# Matching a required effective electron mass within crystals that contain yttrium

The task is to find, among 12 crystals that contain yttrium, one whose effective electron mass is 0.43 mₑ within 0.01 mₑ. The effective electron mass comes from r2SCAN calculations in VASP, run for one candidate at a time. Earlier calculations already provide the band gap of all candidates:

| candidate | structure | band gap (eV) |
|---|---|---|
| NaLiY2S4 | Cm | 2.15 |
| LuYGe2O7 | C2 | 4.49 |
| Y2GaInS6 | P-6m2 | 0.69 |
| KYHf2O6 | P4/mmm | 3.65 |
| YMgNO | P4/mmm | 1.55 |
| YSc2AlN4 | R-3m | 0.56 |
| YAlGaInO6 | R3 | 3.47 |
| YMg2TaO6 | P4/mmm | 1.03 |
| Lu2Y2S5O | C2 | 2.73 |
| Cs2Y2S3O | Pm | 2.34 |
| Y2GaInO6 | R3 | 3.47 |
| YAlF6 | P4/mmm | 7.27 |

Earlier results for crystals that contain yttrium show that those with a larger band gap mostly have a larger effective electron mass. That guides the choice of the next candidate.

1. I started with Y2GaInO6 and got an effective electron mass of 0.37 mₑ.
2. The last result lies below the target. Going to a larger band gap, the choice is LuYGe2O7 with 4.49 eV, giving 0.43 mₑ.

This is close enough to 0.43 mₑ, and the search ends here after two runs.